Calculations with PBE+D3(BJ)-ATM, performed in the unnamed code, are used to determine the pressure at which Y2InN3 (P-3m1) attains a volume per atom of 13.458 Å³, to within 0.050 Å³. The set of settings at which calculations were possible is limited to 0, 5, 10 and 15 GPa.

Calculated at 15 GPa, the value is 12.843 Å³. The value obtained so far is too low. Since pressure lowers the volume per atom, the next run uses 10 GPa, which gives 13.140 Å³. On a linear estimate from the last two points, the target should be reached at roughly 4.6 GPa. At 5 GPa, the nearest setting available, the calculation gives 13.477 Å³. The target is thus reached within the tolerance, and the search ends here.